So, for MoSe2 (P6_3/mmc), we're looking for the number of layers where the electron affinity comes out at 4.05 eV, within 0.02 eV. Each run is an LAK calculation in VASP. Just so it's clear where the structures come from, they had been relaxed with PBE+D3(BJ) beforehand, not with the method used for these values. Here the choice is fixed in advance: a run is possible at 1, 2, 3 and 4 layers and at no other setting.

Our first run is at 1 layer, and it returns 3.74 eV. Because the first run used an extreme setting and undershot, every remaining candidate lies on the same side. Next up is 2 layers, and it comes out at 3.93 eV. Still short of the target after that step, so the next run goes further, to 3 layers. It gives 4.01 eV. That went the right way but not far enough, so we go on to 4 layers, which gives 4.05 eV. So we are within the tolerance of the target and can stop here.